The task was to find a crystal with a density of states near the Fermi level of 0.74 states/eV per atom, within 0.03 states/eV per atom, among 13 crystals that contain ruthenium. Calculations used LDA in SIESTA, one crystal after another. A prior relaxation with PBE supplied the crystal structures.

Each candidate came with a known mean atomic mass, shown below.

| candidate | structure | mean atomic mass (u) |
|---|---|---|
| Ba2Ru2N3F3 | Fmm2 | 57.58 |
| Al5Co3Ru2 | P-6m2 | 51.38 |
| MnCo2RuGe2 | P-3m1 | 69.86 |
| NiRu3 | Cmc2_1 | 90.48 |
| BaCaRu2O6 | Imm2 | 47.55 |
| RuMo2 | fluorite | 97.66 |
| NiCuRu | P3m1 | 74.44 |
| SrRuS3 | cubic perovskite | 56.97 |
| Al2RuB6 | R-3m | 24.43 |
| GaRu | CsCl type | 85.40 |
| Al3Ru2 | I4/mmm | 56.62 |
| NiPdRu2Si2 | P-6m2 | 70.57 |
| SrRuO3 | I4/mcm | 47.34 |

Earlier results for crystals that contain ruthenium showed a pattern. Those with a higher mean atomic mass mostly had a higher density of states near the Fermi level. This guided the choice. We started with SrRuS3. It gave 1.11 states/eV per atom. Above the target. A crystal with a lower mean atomic mass was needed. We took Al2RuB6 (24.43 u), which gave 0.44 states/eV per atom. Fitting a straight line to the last two results gave a mean atomic mass of about 39.00 u. The next run was on SrRuO3, with 47.34 u. The value was 0.68 states/eV per atom. A linear estimate placed the target at a mean atomic mass of about 53.07 u. Among the remaining crystals, Al5Co3Ru2 was closest at 51.38 u. It came out at 0.89 states/eV per atom. This was too high. We picked BaCaRu2O6, with a lower mean atomic mass of 47.55 u. The result was 0.77 states/eV per atom. The crystal matched the target. We stopped here.